Problem: which of 13 crystals of four elements has an effective electron mass of 0.16 mₑ, to within 0.02 mₑ? We calculate the effective electron mass with WC in Quantum ESPRESSO, one candidate at a time. The crystal structures had been relaxed with PBE before these calculations. Before starting, it helps to collect what earlier calculations tell us about the band gap of each candidate:

| candidate | structure | band gap (eV) |
|---|---|---|
| Ba2ZrTiO6 | Fm-3m | 2.288 |
| MgZn3Cd2O6 | P31m | 0.551 |
| AlIn2AsP2 | P3m1 | 0.398 |
| Bi2Sb2Te3Se3 | Cm | 0.601 |
| Ba2TiSnO6 | Fm-3m | 2.654 |
| CsLiBrCl | R3m | 4.111 |
| Ba2ZrTiO6 | Amm2 | 2.762 |
| KZr2BiO6 | C2/m | 2.998 |
| LuGa2InO6 | Cm | 1.834 |
| Ba2HfTiO6 | Fm-3m | 2.395 |
| Al4SbAs2P | Pm | 0.668 |
| Lu2SiGeO7 | Cm | 4.247 |
| Ba2TiPbO6 | Fm-3m | 1.268 |

Previous results for crystals of four elements indicate that the effective electron mass is mostly larger when the band gap is larger. That helps us choose among the candidates.

We start with KZr2BiO6 and obtain 1.30 mₑ. The value exceeds the target. Next is AlIn2AsP2, with a smaller band gap, namely 0.398 eV. The calculation gives 0.04 mₑ. Fitting a straight line to the last two results points to a band gap of about 0.646 eV. The nearest candidate left is Al4SbAs2P with 0.668 eV, and we find 0.15 mₑ. The search ends here, since this is the crystal we wanted.